### Finding the biaxial strain in the (0001) plane that gives WS2 (P6_3/mmc) the wanted band gap

At which biaxial strain in the (0001) plane does the band gap of WS2 (P6_3/mmc) reach 1.53 eV, within 0.02 eV? To answer this, we ran HSE06@PBE calculations in GPAW. The crystal structures were relaxed with rVV10 before these calculations. Keep in mind that results exist only at -1.5, 0, +1.5 and +3 %.

At 0 %, the first result is 1.47 eV. That is too low, and one run doesn't show which way to go, so a second run follows at +3 %. It gives 1.11 eV.

Wrong direction. A run on the other side, at -1.5 %, comes out at 1.52 eV. That is within the tolerance, so the search stops here.